Finding a crystal with the wanted volume per atom among crystals of space group P4/nmm

Using vdW-DF-cx in SIESTA 5.4.2, we go through 9 crystals of space group P4/nmm one by one, looking for a volume per atom of 13.75 Å³ within 0.30 Å³. The table below lists the mean atomic mass of each candidate, which is already known.

| candidate | mean atomic mass (u) |
|---|---|
| CuGeO2 | 42.0 |
| HfPbN2 | 103.4 |
| SrMgF4 | 31.3 |
| HfSiTe | 111.4 |
| MgPbO2 | 65.9 |
| SnO | 67.4 |
| TiCu | 55.7 |
| NaCdSb | 85.7 |
| YClO | 46.8 |

Earlier results for crystals of space group P4/nmm show that those with a higher mean atomic mass mostly have a larger volume per atom, which helps choose where to look next. The first candidate is SrMgF4, and its volume per atom comes out as 13.33 Å³. That is too low, so a crystal with a higher mean atomic mass is next: CuGeO2, whose mean atomic mass is 42.0 u. It gives 12.91 Å³. The step to CuGeO2 went against expectations and away from the target. The mean atomic mass alone does not decide the outcome, and we continue from here. Since the value falls short of the target, the search moves to TiCu, whose mean atomic mass of 55.7 u is higher. Its result is 13.89 Å³. So this is the one, and no further candidates need checking.